### Searching crystals of space group P4/mmm that contain aluminium for a crystal with a target shear modulus

Goal: a shear modulus of 62.5 GPa (tolerance 3.0 GPa) among 10 crystals of space group P4/mmm that contain aluminium. Method: PBE in GPAW 26.7.0, one candidate per run.

I start from the formation energy of the candidates, which earlier calculations have already determined. The values are listed below.

<table>
<tr><th>candidate</th><th>formation energy (eV/atom)</th></tr>
<tr><td>Al2CoRu</td><td>-0.60</td></tr>
<tr><td>TiAl</td><td>-0.41</td></tr>
<tr><td>Al3Cu</td><td>-0.10</td></tr>
<tr><td>AlCoCu2</td><td>-0.18</td></tr>
<tr><td>ScAlN2</td><td>-1.37</td></tr>
<tr><td>HfAl</td><td>-0.35</td></tr>
<tr><td>Mn3Zn2Al</td><td>-0.04</td></tr>
<tr><td>AlFeCo2</td><td>-0.32</td></tr>
<tr><td>YAlN2</td><td>-1.00</td></tr>
<tr><td>ZrAlC2</td><td>-0.02</td></tr>
</table>

I guide the choice by a trend seen in earlier results for crystals of space group P4/mmm that contain aluminium: those with a higher formation energy mostly have a lower shear modulus.

My first calculation was for Al3Cu. It gave 46.3 GPa.

The result is below the target. Next came HfAl, with a lower formation energy of -0.35 eV/atom, which gave 62.4 GPa.

With this result inside the tolerance, I have found the crystal, after two runs.